# Locating the biaxial strain in the (0001) plane at which GeBi2Sb2Te7 (P-3m1) attains a given band gap

The biaxial strain in the (0001) plane at which the band gap of GeBi2Sb2Te7 (P-3m1) attains 0.208 eV, within 0.005 eV, was located by means of rev-vdW-DF2 calculations in Quantum ESPRESSO 7.5. Runs are available at -1, -0.5, 0, +0.5 and +1 % and at no other settings.

At 0 %, the initial run gave a value of 0.249 eV. The value is too high, and one point alone does not indicate the direction of the trend. A second run at +0.5 % gave 0.225 eV. A straight line through the last two points reaches the target at about +0.85 %. The nearest available setting is +1 %, which gave 0.206 eV. The result is within the tolerance, and no further runs were needed. In total the search took three runs.